The question is at which biaxial strain in the (0001) plane the density of GaP (wurtzite) reaches 3.882 g/cm³, within 0.010 g/cm³. It is answered by calculations with PBEsol in SIESTA. At settings other than 0, +1, +2 and +3 %, no runs could be done.

The search begins at +2 %, where the result is 3.946 g/cm³. The current result is too high, and stretching a crystal usually lowers its density. This fixes the side on which the next setting is chosen. At +3 % the calculation gives 3.883 g/cm³. With this value the tolerance is met, and the search is complete.